## Search over share of Y replaced by In for a chosen formation energy of Y3AlO6 (R3)

Target: a formation energy of -3.6345 eV/atom for Y3AlO6 (R3), within 0.0700 eV/atom. Calculations with r2SCAN in VASP 6.6.1 search over share of Y replaced by In. Only the settings 0, 33.3, 66.7 and 100 % are available for runs.

The search starts at 100 % and gets -2.1901 eV/atom. The first run used the extreme setting and gave a value that is too high, so only settings on one side remain. The next is 33.3 %, which gives -3.2102 eV/atom. On a straight line through the last two points, the target lies at about 6 %. A run at the nearest setting, 0 %, gives -3.6780 eV/atom. That meets the target of -3.6345 eV/atom within tolerance. The search stops here, after three runs.